MgZn3S4 (P3m1): locating the biaxial strain in the (0001) plane that yields a chosen minimum direct gap

For MgZn3S4 (P3m1), the biaxial strain in the (0001) plane is sought at which the minimum direct gap equals 2.22 eV to within 0.01 eV. The minimum direct gap is calculated with PBEsol+D3(BJ) using Quantum ESPRESSO. All calculations start from geometries relaxed with PBEsol. Only the settings 0, +1, +2 and +3 % were available for the calculations.

At +3 %, the result was 2.04 eV. Because the first run was made at the extreme setting and its result was too low, the search can proceed in one direction only. The run at +2 % followed and gave 2.15 eV. According to a linear estimate based on the last two runs, the target lies at about +1.4 %. The nearest possible setting is +1 %, and it gave 2.22 eV. This result falls within the accepted tolerance around the target of 2.22 eV. No further setting was tested.